### Strain along [11-20] under uniaxial stress required for a target volume per atom in Sr2Au2AsP (P-6m2)

At which strain along [11-20] under uniaxial stress does Sr2Au2AsP (P-6m2) have a volume per atom of 23.65 Å³, within 0.02 Å³? This is determined with WC calculations in GPAW 26.7.0. Calculations can be set up at -1.2, 0, +1.2 and +2.4 % and at no other settings.

A first calculation at 0 % yields 23.55 Å³.

The value is too low. Since stretching a crystal usually gives it more volume, the next run uses +1.2 %, which gives 23.66 Å³.

With this result inside the tolerance, the search ends. It took two runs.

By interpolation, the setting for exactly 23.65 Å³ is about +1.09 %.